The aim is to find the pressure giving LiTi2AlO6 (Pmm2) a band gap of 2.37 eV, accurate to 0.20 eV. Each run is a PBE calculation in Quantum ESPRESSO 7.5. We can run calculations at 0, 3, 6 and 9 GPa and at no other settings.

Starting at 3 GPa, the result is 2.74 eV. That is too high, and a single run does not show which way to go, so a second run is made at 0 GPa. It gives 3.05 eV. Drawing a straight line through the last two results puts the target at roughly 6.6 GPa. We therefore run at 6 GPa, the closest setting available, and get 1.71 eV. The search ends without a match. 3 GPa and 6 GPa are adjacent settings whose results bracket 2.37 eV, yet both fall outside the tolerance. 3 GPa comes closest, giving 2.74 eV. Interpolating linearly between them puts the target at roughly 4.1 GPa.